Our question concerns Ni3Au3Sn2 (Pm): what biaxial strain in the (001) plane brings its mean nearest-neighbour distance to 2.6554 Å, give or take 0.0007 Å? To find out, we run PET-OMat-S calculations in UPET. For this task, the runs have been set up at -0.8, 0, +0.8 and +1.6 % and at no other settings.

Our first run is at +0.8 %, and it comes out at 2.6504 Å. Since the value is too low and stretching a crystal usually moves its atoms apart, there is no need to test settings on the other side. The next run, at +1.6 %, produces 2.6555 Å. That meets the target of 2.6554 Å: at +1.6 % the value is 2.6555 Å, and the search ends after two runs.